We want the strain along a shortest lattice vector under uniaxial stress at which ZrSnSe4 (single layer) has a mean nearest-neighbour distance of 2.6864 Å. A deviation of up to 0.0007 Å is acceptable. The calculations use PET-OMAD-S in UPET. Runs are available only at -1, -0.5, 0, +0.5 and +1 %.

The starting point is +1 %. There the value is 2.6896 Å.
At this point the value is too high. A known fact helps here: stretching a crystal usually moves its atoms apart. It points the search toward 0 %. The value for 0 % is 2.6829 Å.
A linear estimate from the last two runs points to about +0.52 %. The closest setting we can use is +0.5 %. The result there is 2.6862 Å.
That result is close enough to the target of 2.6864 Å. The search stops here.